A crystal with a band gap of 4.6 eV within 0.1 eV is sought among 11 crystals that contain sodium. The calculations, performed one candidate at a time, employ WC in SIESTA 5.4.2. The formation energy of each candidate, known from earlier calculations, is listed below.

| candidate | structure | formation energy (eV/atom) |
|---|---|---|
| BaNaRePbO6 | F-43m | -2.00 |
| NaLiTa2O6 | R3 | -2.86 |
| NaSn2BiO6 | P4/mmm | -1.44 |
| BaNaSi4 | P2/m | -0.23 |
| Na4HgSb2 | R-3m | -0.36 |
| KNaO | half-Heusler | -1.19 |
| NaAg2SbS4 | I-42m | -0.33 |
| NaScRu2O6 | I-42m | -1.74 |
| NaSbSe2 | R-3m | -0.69 |
| Na2PO8F | P3 | -0.74 |
| NaLiBi2O6 | R3 | -1.23 |

As earlier results for crystals that contain sodium show, candidates whose formation energy is higher usually have a band gap that is smaller. The search is steered by this trend. For the first candidate, NaSn2BiO6, the calculation yields 1.1 eV. With the result too low, NaLiTa2O6 is selected for its lower formation energy (-2.86 eV/atom). Its calculated value is 4.5 eV. This crystal is therefore the one sought, and the search ends after two runs.